For Mg5ZnO6 (P2/m), we search for the strain along [001] under uniaxial stress at which the density equals 4.056 g/cm³ within 0.006 g/cm³. All runs use PBE in VASP. Runs are possible at -3.6, -2.4, -1.2 and 0 %, and at no other setting.

The first run, at 0 %, gives 4.043 g/cm³.

We know that stretching a crystal usually lowers its density. With the current value too low, this points to -1.2 %, which yields 4.075 g/cm³.

We find no setting that satisfies the tolerance. The target 4.056 g/cm³ falls between the results of the adjacent settings -1.2 % and 0 %. The nearer one is 0 %, at 4.043 g/cm³, and a straight line through both results crosses the target at about -0.5 %.